This search looked for the pressure that gave Ca2TiVO6 (P4/mmm) a density of 3.97 g/cm³, within 0.01 g/cm³. The density was calculated with CHGNet 0.3.0, using the chgnet package. For this question, the available settings were 0, 1.5, 3, 4.5 and 6 GPa, and each run used one of these values.

A first run was made at 0 GPa. It gave 3.94 g/cm³. At this point the value was too low. From physics, pressure raises the density. Following this, 1.5 GPa was run next and gave 3.97 g/cm³. This was close enough to 3.97 g/cm³: 1.5 GPa gave 3.97 g/cm³, and the search was finished after two runs.